The question was which of 15 crystals that contain niobium has a maximum zone-centre phonon frequency without LO shift of 232.2 cm⁻¹, within 20.0 cm⁻¹. The maximum zone-centre phonon frequency without LO shift had to be calculated with PBE in SIESTA 5.4.2 for one candidate at a time.

For each candidate, the volume per atom has been calculated previously and is given in the following table.

```
candidate           volume per atom (Å³)
NbN (rock salt)                     10.9
NbGaO4 (Cmmm)                       11.4
SrNb2PbO6 (P4/mmm)                  13.6
Li2TaNbS6 (R3)                      19.6
NbInO4 (Cmmm)                       12.9
YNbO4 (P-4m2)                       11.8
Ba2LaNbO6 (C2/m)                    16.5
NbAlO4 (Cmmm)                       10.6
TiNb2N3 (P-6m2)                     10.6
TiNbSi2 (P-6m2)                     15.7
NbW2Mo (P2/m)                       16.5
NbWCO (P3m1)                        12.9
NbMo (Cmmm)                         16.9
NbCu (NiAs type)                    16.6
NbTlO4 (Cmmm)                       13.8
```

In earlier results for crystals that contain niobium, the volumes per atom and maximum zone-centre phonon frequencies without LO shift mostly move in opposite directions, a larger volume per atom going with a lower maximum zone-centre phonon frequency without LO shift. I used this when choosing among the candidates.

1. I began with TiNb2N3, whose maximum zone-centre phonon frequency without LO shift came out as 607.1 cm⁻¹.
2. This value is too high. A larger volume per atom was called for, so I chose TiNbSi2, at 15.7 Å³, which gave 410.4 cm⁻¹.
3. That is too high, so I took a crystal with a larger volume per atom next: NbMo, with a volume per atom of 16.9 Å³. It gave 241.5 cm⁻¹.

This is the crystal I was looking for, so the search ends here.